This section finds the biaxial strain in the (0001) plane that gives Al4Sb3As (R3m) a density of 3.788 g/cm³. The tolerance is 0.009 g/cm³. PBE calculations in CP2K are used. The choice of setting is limited to 0, +1, +2 and +3 %.

A first calculation at +1 % yields 3.909 g/cm³. The last result is too high, and stretching a crystal usually lowers its density. The next setting is +3 %. It yields 3.793 g/cm³. This lies within the tolerance. The search stops here, after two runs.